### Tuning the mean nearest-neighbour distance of GaAlP2 (P3m1) by varying the share of P replaced by Sb

At what share of P replaced by Sb does the mean nearest-neighbour distance of GaAlP2 (P3m1) reach 2.402 Å, to within 0.010 Å? We answer this with calculations using PBEsol in VASP 6.6.1. Calculations can only be run at the following settings: 0, 25, 50, 75 and 100 %.

We start at 0 %, which gives 2.359 Å. At the extreme setting the value is too low. With no setting further out to try, the search has to continue on the opposite side, and 25 % is the next candidate. Its result is 2.400 Å. The target of 2.402 Å is met within the tolerance, and the search ends here.